For Al2CO (R3m), the share of O replaced by S is sought at which the volume per atom equals 14.50 Å³ to within 0.10 Å³. The runs are done with PBEsol in GPAW. The available settings are limited to 0, 50, 75 and 100 %.

Starting at 0 % gives a value of 11.46 Å³. With the extreme setting, the first result was too low. The search therefore continued on the one remaining side with 75 %, which gave 14.86 Å³. With the target between the values at 0 % and 75 %, the run at 50 % comes next and gives 14.28 Å³. Settings 50 % and 75 % are next to each other and their results enclose the target of 14.50 Å³. Neither is close enough. The closer of the two is 50 %, at 14.28 Å³. On a straight line between them, the target lies near 59 %.